### Identification of a crystal with a target ionisation energy among films that contain lithium

Calculations with PBE in VASP 6.6.1 are used to search 13 films that contain lithium for one with an ionisation energy of 4.3 eV, within 0.1 eV. Only one candidate is calculated at a time. Earlier calculations give the band gap of the candidates, which is tabulated below.

```
candidate         crystal structure    film  band gap (eV)
Li2Se(110)             antifluorite  12.8 Å          3.173
LiH(110)                  rock salt  11.4 Å          3.074
Na2LiF3(10-10)                P-3m1  11.0 Å          5.088
LiInTe2(110)                  I-42d   9.2 Å          1.675
LiC(100)                       Immm   9.1 Å          3.271
LiAlO2(11-20)                  R-3m   4.2 Å          2.484
Li4SiGeS6(010)                   Cm  11.8 Å          2.417
Li4IN(11-20)                   R-3m   5.8 Å          1.740
LiBeAs(100)                  P4/nmm   7.5 Å          1.292
Li3As(110)                    Fm-3m  19.5 Å          1.187
Li2ZnCdP2(11-20)                R3m   6.3 Å          0.925
Li2BrCl(110)                 P4/mmm  21.4 Å          5.364
Li2O(111)              antifluorite  13.4 Å          2.957
```

Earlier results for films that contain lithium show a tendency for a larger band gap to go with a higher ionisation energy, and this tendency guides the search.

The first candidate is Li2O(111), and its ionisation energy is found to be 3.9 eV.

This is too low, so a crystal with a larger band gap is taken next: LiC(100), whose band gap is 3.271 eV. It gives 6.0 eV.

If the last two results are joined by a straight line, the target corresponds to a band gap of roughly 3.017 eV. Among those not yet calculated, LiH(110) (3.074 eV) is nearest, and the result is 4.4 eV.

The crystal sought has thus been found, after three runs.